## Searching crystals of space group Cm for a wanted mean nearest-neighbour distance

Among 11 crystals of space group Cm, we want one whose mean nearest-neighbour distance is 2.569 Å, within 0.020 Å. The mean nearest-neighbour distance comes from PBE calculations in CP2K, one crystal at a time.

We already know the mean atomic mass of all candidates. The table gives it.

```
candidate     mean atomic mass (u)
Sc2HfGeO7                     41.2
YAlGa4N6                      39.9
Si3Ge3SnC                     54.1
BaSrTi2O6                     41.7
K2Pt4Se3S3                    99.3
Si4GeSn2PbC4                  56.5
AlGaInSb2As                   88.3
Na2Pt4Se3S3                   96.6
In3SbAsN                      92.5
Si10GePb                      46.7
TaNbN2                        75.5
```

Which candidate comes next? For crystals of space group Cm, earlier results help. A higher mean atomic mass there mostly means a larger mean nearest-neighbour distance.

First we calculate BaSrTi2O6. Its mean nearest-neighbour distance is 2.048 Å.

This falls short. We try In3SbAsN, with a higher mean atomic mass of 92.5 u. It gives 2.409 Å.

The value is below the target. So the next crystal should have a higher mean atomic mass. K2Pt4Se3S3 has 99.3 u, and it gives 2.555 Å.

This matches the target of 2.569 Å. The search ends here.